### Finding the thickness of a film with (10-10) faces that gives AuSn (NiAs type) a chosen density of states near the Fermi level

For AuSn (NiAs type), we want to find the thickness of a film with (10-10) faces at which the density of states near the Fermi level comes to 0.43 states/eV per atom, within 0.01 states/eV per atom. We answer this with calculations using PBEsol in VASP 6.6.1. To answer this, we work with a short list of settings: 3.8, 7.5, 11.3 and 15 Å. No other settings can be used for the runs.

To start, we run the calculation at 7.5 Å. It gives 0.57 states/eV per atom. The value is above the target. With only one result, we do not yet know which direction lowers it, so we try 11.3 Å next and get 0.49 states/eV per atom. That step helped, but the target is still ahead. We continue in the same direction to 15 Å, which gives 0.42 states/eV per atom. We have reached 0.43 states/eV per atom within the tolerance, and the search ends here.